# Adjustment of the density of AlSb (zinc blende) by variation of biaxial strain in the (001) plane

For AlSb (zinc blende), the biaxial strain in the (001) plane was sought at which the density equals 3.99 g/cm³ to within 0.01 g/cm³, using SevenNet with SevenNet-0. Of all conceivable settings, runs are possible only at -1.5, 0, +1.5 and +3 %.

The first run, at 0 %, gave 4.08 g/cm³.

As the result is too high and stretching a crystal usually lowers its density, the search was moved accordingly. With +1.5 %, 4.04 g/cm³ was obtained.

From a straight line through the last two points, the target is expected at approximately +3.4 %, so the nearest available setting, +3 %, was used next, giving 3.99 g/cm³.

This lies within the tolerance, and the search was completed.